The aim is a volume per atom of 28.17 Å³ for Ge2Sb2Te5 (P-3m1), within 0.10 Å³, by changing the pressure. Each setting was calculated with LDA, using CP2K 2026.2. Since the calculations can only be done at 0, 1, 2, 3 and 4 GPa, the question really comes down to which of these settings gets closest.

At 0 GPa, the starting point, the result is 28.85 Å³. The current result is too high, and pressure lowers the volume per atom. Putting those two together, the next setting to try was 2 GPa. It gave 27.70 Å³. From the last two runs, a linear estimate gives about 1.2 GPa. Taking the nearest available setting, 1 GPa, the result is 28.20 Å³. This is close enough to the target of 28.17 Å³, and the search ends after three runs.